Using PET-OMAD-S+D3(BJ) in UPET, we search for the pressure at which AlGa3O6 (Cm) has a lattice parameter c of 5.7291 Å, to within 0.0030 Å. Calculations are available only at 0, 2.5, 5, 7.5 and 10 GPa.

The calculation at 0 GPa, the starting point, gives 5.7610 Å. The value so far is too high. Since pressure usually shortens the lattice parameters, the next run used 5 GPa, which gave 5.7290 Å. This result lies within the tolerance, which ends the search after two runs. Interpolation between the runs places the exact value of 5.7291 Å at about 4.98 GPa.